Pressure of Pd (fcc) as a function of biaxial strain in the plane normal to [001]

The question is at which biaxial strain in the plane normal to [001] the pressure of Pd (fcc) comes to 4.8 GPa to within 0.4 GPa. It is answered by calculations with LDA in the unnamed code. Only the settings -3, -2.5, -2, -1.5, -0.5, +0.5, +1.5, +2, +2.5 and +3 % are available for the calculations.

Run 1, at -2.5 %, gives 3.7 GPa. The current result is too low. It is known that stretching a crystal lowers the pressure in it, so the search moves to -3 %, where the value is 4.7 GPa. With this result inside the tolerance, the search is concluded.